Which value of the pressure brings La2TiGaO6 (P4/mmm) to the wanted mean nearest-neighbour distance

I wanted to find the pressure at which La2TiGaO6 (P4/mmm) has a mean nearest-neighbour distance of 2.0393 Å (tolerance 0.0030 Å), so I ran the unnamed code with PBEsol at several settings. I can't choose the setting freely. The runs can be done at 0, 5, 10, 15 and 20 GPa and at no other values.

I began with 0 GPa, which gave 2.0960 Å.

The value so far was too high. Since pressure usually brings the atoms closer together, I knew which side to go to, and the next run at 10 GPa gave 2.0643 Å.

Following a straight line through the last two results, I expected the target near 17.9 GPa. So I tried 20 GPa, the nearest setting, and got 2.0381 Å.

Close enough to the target, so I stopped here.